We determine the pressure for which the lattice parameter a of K2Hg2BiSb (P-6m2) comes to 4.842 Å, within 0.002 Å, by a sequence of calculations with PBEsol in VASP 6.6.1. At settings other than 0, 1, 2 and 3 GPa, no runs could be done.

The search begins at 3 GPa, where the result is 4.834 Å.

It is known that pressure usually shortens the lattice parameters. With the current value too low, the search therefore moves to 1 GPa, where the result is 4.856 Å.

Drawing a straight line through the two most recent results gives an estimate of about 2.3 GPa. At the nearest available setting, 2 GPa, the value is 4.841 Å.

The result therefore agrees with the target of 4.842 Å within the tolerance, and no further run is needed.